Which of 8 films with (110) faces has an electron affinity of 2.73 eV, within 0.08 eV? To find out, we calculate the electron affinity with HSE03 in VASP 6.6.1 for one candidate after another. The crystal structures were relaxed beforehand with a different method, PBE.

The table below lists the band gap of each candidate, taken from earlier calculations.

| candidate | crystal structure | film | band gap (eV) |
|---|---|---|---|
| CsRbClF(110) | P4mm | 6.3 Å | 5.54 |
| MgO(110) | rock salt | 22.5 Å | 3.24 |
| Mg2As2O7(110) | C2/m | 15.5 Å | 4.82 |
| InSb(110) | zinc blende | 14.1 Å | 0.81 |
| GaSb(110) | zinc blende | 6.6 Å | 0.54 |
| ZnGeP2(110) | I-42d | 3.9 Å | 1.84 |
| Ga2SbP(110) | Pmn2_1 | 10.7 Å | 1.35 |
| GePbSe2(110) | P4/mmm | 9.0 Å | 0.86 |

We rely on a trend seen in earlier results for films with (110) faces. Those with a larger band gap mostly have a smaller electron affinity.

We start with ZnGeP2(110). Its electron affinity is 4.24 eV.

Since the result exceeds the target, the next choice is Mg2As2O7(110), whose band gap of 4.82 eV is larger. It yields 3.92 eV.

The result lies above the target, so the search moves to a larger band gap. CsRbClF(110), at 5.54 eV, gives 1.08 eV.

The search ends here without a match. Judging by the results so far and the rule that guided the search, the crystal we are looking for should have a band gap between 4.82 eV and 5.54 eV, but none of the candidates not yet computed falls in that range. The closest result came from Mg2As2O7(110), at 3.92 eV.